Tuning the change in volume per atom of Ti2CS2 (I4/mmm) by pressure

Goal: a change in volume per atom of -4.49 % (within 0.40 %) for Ti2CS2 (I4/mmm), reached by changing the pressure. Calculations were done with PBE+D3(BJ) in the unnamed plane-wave code. Calculations could be set up at 2, 4, 6 and 8 GPa and at no other settings.

The first run, at 8 GPa, gave -12.24 %. After the first run at the end of the range gave too low a value, the only settings left were on one side of it. We ran 6 GPa next. The result was -10.15 %.

Drawing a straight line through the last two results put the target near 0.6 GPa. The closest setting we could use was 2 GPa. It gave -4.47 %. The value was within the tolerance, so we stopped after three runs.